Among 12 crystals of space group Pmmm that contain palladium, I searched for one whose Fermi velocity equals 2.90 ×10⁵ m/s to within 0.10 ×10⁵ m/s, using PBEsol calculations in VASP 6.6.1, one candidate at a time. Each candidate's mean nearest-neighbour distance was already available from earlier calculations. I list them here.

| candidate | mean nearest-neighbour distance (Å) |
|---|---|
| FePd2Pt | 2.664 |
| FePdPt2 | 2.678 |
| MnFePdPt | 2.651 |
| Fe2PdPt | 2.648 |
| Co2NiPd | 2.415 |
| FeCoPdIr | 2.601 |
| PdPtTe2 | 2.593 |
| MnFeNiPd | 2.580 |
| Co2PdPt | 2.615 |
| FeCoPdRh | 2.602 |
| InNiCuPd | 2.649 |
| CuAgPdSn | 2.759 |

I picked the next candidate using a trend seen in earlier results for crystals of space group Pmmm that contain palladium, where those with a larger mean nearest-neighbour distance mostly also have a higher Fermi velocity. The Fermi velocity of Co2PdPt, the first candidate, is 3.10 ×10⁵ m/s. Since the result exceeds the target, the next candidate has a smaller mean nearest-neighbour distance. I took FeCoPdRh (2.602 Å) and obtained 3.11 ×10⁵ m/s. This does not follow the rule of thumb: FeCoPdRh lies further from the target. The mean nearest-neighbour distance alone therefore does not decide the result, and I continued. To bring the result down, I turned to PdPtTe2, which has a smaller mean nearest-neighbour distance of 2.593 Å. Its result is 5.54 ×10⁵ m/s. Contrary to expectation, PdPtTe2 ends up further from the target, a reminder that the mean nearest-neighbour distance is not all that counts. I continued from this point. To bring the result down, I turned to Co2NiPd, which has a smaller mean nearest-neighbour distance of 2.415 Å. Its result is 2.68 ×10⁵ m/s. Since the result falls short of the target, the next candidate has a larger mean nearest-neighbour distance. I took MnFeNiPd (2.580 Å) and obtained 2.94 ×10⁵ m/s. With this result, the crystal meets the target value 2.90 ×10⁵ m/s, and no further candidates were needed.